Finding the share of Zr replaced by Y that gives ZrO2 (C2/m) a desired lattice parameter a

This section seeks the share of Zr replaced by Y at which ZrO2 (C2/m) attains a lattice parameter a of 13.56 Å, to within 0.02 Å, using MACE-MPA-0 as implemented in MACE. Calculations are available only at 0, 8.33, 12.5 and 25 %, so the answer can be given only in terms of these settings.

The first setting tried is 8.33 %, which gives 13.50 Å. The value lies below the target, but one run alone cannot show which way to go, and a second run at 0 % therefore follows. It gives 13.42 Å. A linear estimate based on the last two runs puts the target near 14.6 %. Since the closest setting available is 12.5 %, the run is made there, with a result of 13.55 Å. With this value inside the tolerance, the search is complete, having taken three runs in total.